Which of 12 crystals that contain lithium has a longitudinal speed of sound of 4.350 km/s, within 0.100 km/s? To answer this, the longitudinal speed of sound is calculated for one candidate at a time with PET-OMAD-S in UPET. The following table lists the mean nearest-neighbour distance of each candidate, known from earlier calculations.

| candidate | mean nearest-neighbour distance (Å) |
|---|---|
| LiIr (WC type) | 2.64 |
| LiZnAs (half-Heusler) | 2.55 |
| Li9Bi2Sb (Immm) | 2.83 |
| KLi3I4 (Pm-3m) | 3.15 |
| LiW2O6 (Fm-3m) | 2.00 |
| LiSbS3 (R3c) | 2.49 |
| NaLi3Te2 (Pn-3m) | 2.91 |
| LiF (wurtzite) | 1.86 |
| LiZr4CuSb6 (I-42m) | 2.86 |
| Li2AlRh (F-43m) | 2.57 |
| Li2CuSn (F-43m) | 2.69 |
| LiOsO3 (R3c) | 1.93 |

Guided by earlier results for crystals that contain lithium, in which a larger mean nearest-neighbour distance mostly came with a lower longitudinal speed of sound, the search picks its candidates accordingly.

Calculation begins with LiSbS3, which gives 4.692 km/s. Since the result exceeds the target, the next candidate is Li2AlRh, with a larger mean nearest-neighbour distance of 2.57 Å. Its result is 5.456 km/s. Against expectation from the mean nearest-neighbour distance, the value for Li2AlRh lies further from the target. Other factors evidently play a part, and the search continues. Because the last result is too high, NaLi3Te2 is chosen next for its larger mean nearest-neighbour distance, 2.91 Å. It yields 3.510 km/s. Joining the last two results by a straight line gives a mean nearest-neighbour distance of roughly 2.76 Å for the target. With a mean nearest-neighbour distance of 2.69 Å, Li2CuSn is the closest of those left, and its result is 4.191 km/s. The last two results, on a straight line, point to a mean nearest-neighbour distance near 2.64 Å. Among the candidates not yet calculated, LiIr (2.64 Å) lies nearest and gives 4.297 km/s. Since its value falls within the tolerance, this crystal is the one sought.